This search goes through 10 crystals that contain zirconium until one reaches a band gap of 2.0 eV within 0.1 eV. Calculations use r2SCAN in VASP 6.6.1, one candidate at a time. Earlier calculations give the following values of formation energy for the candidates.

```
candidate          formation energy (eV/atom)
ZrTa2C3 (P-3m1)                       -0.8725
ZrMoN2 (P4/nmm)                       -1.0912
La2Zr2O7 (Fd-3m)                      -3.8683
Zr3TiTe2O6 (Pm)                       -2.7984
ZrTa3C4 (Pmmm)                        -0.8261
ZrHfGeO6 (P3m1)                       -2.8673
Zr2SiGeO8 (Pmmm)                      -2.8264
BaSrZr2O6 (Cmmm)                      -3.6279
ZrHf2TiWN5 (Imm2)                     -1.5589
ZrHfTi4N6 (Cm)                        -1.9524
```

Previous results for crystals that contain zirconium show formation energy and band gap moving in opposite directions in most cases, with a higher formation energy usually paired with a smaller band gap. This guides the selection. For ZrHfTi4N6, the first candidate, the calculated band gap is 0.0 eV. The value falls short. ZrHfGeO6, with a lower formation energy of -2.8673 eV/atom, is tried next and gives 2.7 eV. Joining the last two results by a straight line gives a formation energy of about -2.6301 eV/atom. Zr3TiTe2O6, with -2.7984 eV/atom, is nearest among those left and yields 0.2 eV. Too low. The next candidate, Zr2SiGeO8, has a lower formation energy of -2.8264 eV/atom and gives 1.9 eV. The search therefore ends here, with this crystal as the one sought.